Among 9 films that contain silver, we look for one with an ionisation energy of 5.44 eV, within 0.04 eV. Each candidate is calculated in turn with PBE in GPAW. For each candidate, the band gap is already known from previous calculations:

\begin{tabular}{lrrr}
\hline
candidate & crystal structure & film & band gap (eV) \\
\hline
AgCl(001) & rock salt & 11.2 Å & 1.11 \\
Ag2SO4(001) & Fddd & 9.2 Å & 1.48 \\
NaAgSe(110) & – & 10 Å, Ag at the surface & 0.54 \\
NaAgBrCl(11-20) & R3m & 6.2 Å & 2.54 \\
AgSbTeSe(11-20) & P3m1 & 6.4 Å & 0.16 \\
Al2CuAgO4(11-20) & P-6m2 & 7.3 Å & 1.02 \\
Cu3AgO2(0001) & R-3m & 6.1 Å & 1.00 \\
Ag2Se(001) & P2\_12\_12\_1 & 3.8 Å & 0.54 \\
BaAg2SnSe4(001) & I222 & 8.6 Å & 0.97 \\
\hline
\end{tabular}

Earlier results for films that contain silver show that those with a larger band gap mostly have a higher ionisation energy. This guides the choice among the candidates.

1. Starting with NaAgBrCl(11-20), we obtain an ionisation energy of 5.54 eV.
2. Too high. The next candidate should have a smaller band gap, so we take AgCl(001) (1.11 eV). Its result is 5.61 eV.
3. The result for AgCl(001) moved away from the target, against the rule of thumb. So the band gap is not all that counts, and the search continues. Since the value exceeds the target, Cu3AgO2(0001) follows, with a smaller band gap of 1.00 eV. It yields 5.46 eV.

This result lies within the tolerance, which identifies the crystal being searched for.